## A target minimum direct gap among crystals that contain tungsten

Which of 11 crystals that contain tungsten has a minimum direct gap of 0.663 eV, within 0.030 eV? To find out, I calculated the minimum direct gap with LDA in GPAW for one candidate after another. From earlier calculations I already have the mean nearest-neighbour distance of every candidate. They are listed here:

```
candidate        mean nearest-neighbour distance (Å)
WO3 (P6/mmm)                                    1.88
K2WGeF12 (Cmmm)                                 1.89
WTeS (R3m)                                      2.50
WS2 (R3m)                                       2.38
W2SeS3 (P3m1)                                   2.41
WTeS (P6_3mc)                                   2.50
WMoTeS3 (P3m1)                                  2.44
WSeS (P-3m1)                                    2.43
W2Se3S (P3m1)                                   2.47
WMoTe2S2 (Cm)                                   2.48
W4Te3Se5 (P3m1)                                 2.56
```

Among crystals that contain tungsten, the earlier calculations mostly pair a larger mean nearest-neighbour distance with a smaller minimum direct gap. I applied this rule only to crystals that contain tungsten when choosing the next candidate.

1. I calculated WMoTeS3 first. The result was 1.315 eV.
2. To bring the value down, I turned to a crystal with a larger mean nearest-neighbour distance. That was W4Te3Se5, at 2.56 Å, which gave 0.659 eV.

Since this result is within the tolerance, I stopped here. This is the crystal the search was for.